Our candidates are 10 crystals that contain aluminium. The goal is a minimum direct gap of 5.38 eV, within 0.20 eV. Each calculation uses G0W0@PBE in VASP 6.6.1 and covers one crystal. Before these calculations, the structures had been relaxed with r2SCAN.

Here is the mean atomic mass of each candidate. These values are already known.

| candidate | structure | mean atomic mass (u) |
|---|---|---|
| BaTiAl2O6 | P4/mmm | 33.52 |
| Sr2AlSbO6 | Fm-3m | 42.00 |
| Al2Ga3InAs6 | P3m1 | 68.96 |
| ScAl3O6 | Cm | 22.19 |
| Al2GaSb3 | Imm2 | 81.49 |
| AlBP2 | P3m1 | 24.93 |
| AlInP2 | P3m1 | 50.94 |
| AlIn2As3 | Imm2 | 80.23 |
| YSc2AlN4 | Pmmm | 32.73 |
| Al2GaB3N6 | P3m1 | 20.01 |

Earlier results give us a rule of thumb for crystals that contain aluminium. When the mean atomic mass is higher, the minimum direct gap is mostly smaller. This guides which candidate we try.

1. We begin with Sr2AlSbO6 and get 4.31 eV.
2. The result is too low. We move to a lower mean atomic mass and take YSc2AlN4 (32.73 u). It gives 1.19 eV.
3. YSc2AlN4 moved us away from the target. The mean atomic mass alone does not decide the result. The search continues. We are below the target. So we look for a lower mean atomic mass. Al2GaB3N6, at 20.01 u, gives 5.28 eV.

So the search ends here, after three runs. This is the crystal we wanted.